# Which of the crystals that contain hafnium has the required basal-plane Drude plasma energy

Problem: find one of 15 crystals that contain hafnium with a basal-plane Drude plasma energy of 7.74 eV, allowing 0.20 eV. Calculations use r2SCAN in the unnamed code, one candidate at a time.

From earlier calculations, the candidates have the following volume per atom:

| candidate | structure | volume per atom (Å³) |
|---|---|---|
| Zr2HfCN2 | I4/mmm | 12.216 |
| Hf2AlN | R-3m | 15.700 |
| HfPdRuSi2 | I-4m2 | 15.287 |
| Hf2Si | I4/mcm | 18.530 |
| ZrHfTiN3 | I4mm | 11.191 |
| HfTaC2 | P4/mmm | 11.714 |
| HfCu2Si2 | I4/mmm | 14.020 |
| HfTiC2 | R-3m | 11.335 |
| HfCo2Si2 | I4/mmm | 13.068 |
| Hf2PC | P-3m1 | 15.165 |
| HfNiRuSi2 | I-4m2 | 14.252 |
| HfTaSi | P4/nmm | 17.704 |
| HfNiGe | P6_3mc | 15.500 |
| HfTiSi2 | P4/mmm | 17.911 |
| Hf2TiC2N | P-3m1 | 11.480 |

The choice is guided by a trend seen in earlier results for crystals that contain hafnium: a larger volume per atom mostly comes with a lower basal-plane Drude plasma energy.

The first candidate is Zr2HfCN2. Its basal-plane Drude plasma energy comes out as 7.27 eV.

The result is below target, so a smaller volume per atom is called for. Hf2TiC2N has 11.480 Å³ and comes out at 5.72 eV.

This departs from the rule of thumb, since the result for Hf2TiC2N moved away from the target. The volume per atom is not all that counts. The search continues. To raise the result, we choose ZrHfTiN3, whose volume per atom of 11.191 Å³ is smaller. The calculation gives 7.86 eV.

The search therefore ends with this crystal.